Find the share of Sn replaced by Pt that brings the density of SnS2 (CdI2 type) to 6.65 g/cm³ within 0.20 g/cm³. Calculations use rVV10 in the unnamed plane-wave code. Restrict the search to 0, 25, 50, 75 and 100 %, since these are the only settings at which runs can be carried out.

Run 1 at 50 %: 5.74 g/cm³. The result is too low. To find the direction a second run is needed: at 100 % it gives 7.51 g/cm³. A straight line through the two latest results meets the target near 76 %, so the next run is at 75 %: 6.58 g/cm³. This falls within the tolerance, which ends the search.